Which strain along [110] under uniaxial stress gives GaPb2SbO6 (P4/mmm) the mean nearest-neighbour distance we want?

The task is to find the strain along [110] under uniaxial stress at which GaPb2SbO6 (P4/mmm) has a mean nearest-neighbour distance of 2.132 Å, within 0.001 Å, using SevenNet-l3i5 calculations in SevenNet. Here the choice is restricted: a run can be set up at 0, +0.75, +1.5 and +2.25 %, but nowhere else.

A first calculation is made at 0 %. It returns 2.130 Å. It is well established that stretching a crystal usually moves its atoms apart. Given that the current value is too low, +0.75 % is the natural next choice, and it yields 2.132 Å. That is within the tolerance, so the search ends after two runs.